For HfTa3Si4 (Pmm2), I determine with PBE calculations in GPAW 26.7.0 the pressure at which the change in volume per atom comes to -1.512 % within 0.200 %. Only the settings 2.5, 5, 7.5 and 10 GPa could be computed, so the answer has to be chosen from among them.

The initial run at 10 GPa gives a value of -5.502 %. I began at an extreme of the setting range and obtained a value below the target. That left settings on one side only, and I continued with 5 GPa, which yielded -2.965 %. From a linear estimate based on the last two runs, I expect the target near 2.1 GPa. I run the closest available setting, 2.5 GPa, and obtain -1.554 %. The result agrees with -1.512 % within the tolerance, which concluded the search. In total I made three runs.

Below, the runs appear in the order of their execution.

| pressure (GPa) | change in volume (%) |
|---|---|
| 10 | -5.502 |
| 5 | -2.965 |
| 2.5 | -1.554 |